Aim of these runs: find the biaxial strain in the (10-10) plane at which the density of GeSiC2 (P-6m2) comes to 3.52 g/cm³ within 0.01 g/cm³. Method: rev-vdW-DF2, program: VASP 6.6.1. Runs are possible at -2.25, -1.5, -0.75 and 0 % only, so I have to work with those points.

At 0 % the first run gives 3.44 g/cm³.

Stretching a crystal usually lowers its density. With the current value too low, that points me to -1.5 %, and the run there gives 3.52 g/cm³. That is inside the tolerance, and I need no further runs.